The task is to find which of 9 sheets that contain selenium comes to a minimum direct gap of 1.97 eV, allowing 0.05 eV. The candidates are calculated with PBEsol+D3 in SIESTA, one at a time. The following table shows the mean nearest-neighbour distance of the candidates, which is known from earlier calculations.

| candidate | form | mean nearest-neighbour distance (Å) |
|---|---|---|
| InSe | 3 layers | 2.6532 |
| In2TeSe | single layer | 2.7367 |
| Ga4SeS3 | 2 layers | 2.3613 |
| Ga2TeSe | 3 layers | 2.4996 |
| GaSe | single layer | 2.4482 |
| Bi2Sb2Te3Se3 | 2 layers | 2.9145 |
| In4Se3S | 2 layers | 2.6076 |
| In3Se2S | single layer | 2.5919 |
| GaInSe2 | single layer | 2.5654 |

Earlier results for sheets that contain selenium show that those with a larger mean nearest-neighbour distance mostly have a lower value of the minimum direct gap. This was used to guide the choice of candidates.

1. The first calculation is for InSe and gives 0.90 eV.
2. Since the result is below the target, a crystal with a smaller mean nearest-neighbour distance is chosen next. This is Ga4SeS3, whose mean nearest-neighbour distance is 2.3613 Å, and it gives 1.99 eV.

This is within the tolerance of the target, so this crystal is the one that was looked for.